**SrCaCd4Bi4 (P2/m): the biaxial strain in the (001) plane that gives a chosen mean nearest-neighbour distance**

This search looks for the biaxial strain in the (001) plane that gives SrCaCd4Bi4 (P2/m) a mean nearest-neighbour distance of 3.000 Å, within 0.001 Å. All runs use PBEsol in VASP. Calculations can be done for -3, -1.5, 0, +1.5 and +3 % and for no other settings.

The search starts at +1.5 %, which gives 3.026 Å.

The value so far is too high. It is known that stretching a crystal usually moves its atoms apart. So the next setting is 0 %. It gives 3.018 Å.

The last two points on a straight line give about -3.4 % for the target. The run goes to -3 %, the nearest option, and gives 3.000 Å.

This is close enough. The search is complete after three runs.